The question addressed here is what pressure gives CsCl (CsCl type) a band gap of 5.107 eV, allowing a deviation of 0.007 eV. It is answered by calculations with PBEsol in VASP 6.6.1. Calculations are available only at 0, 0.5, 1, 1.5 and 2 GPa.

Starting at 0 GPa, the calculation returns 5.217 eV. With the first run at the outermost setting and its value too high, only settings on the opposite side are left to consider. The next run, at 0.5 GPa, gives 5.180 eV.

A straight line through the last two runs reaches the target at about 1.49 GPa. The nearest available setting, 1.5 GPa, gives 5.109 eV. This result is close enough to the target, within the stated tolerance, and the search ends at this point.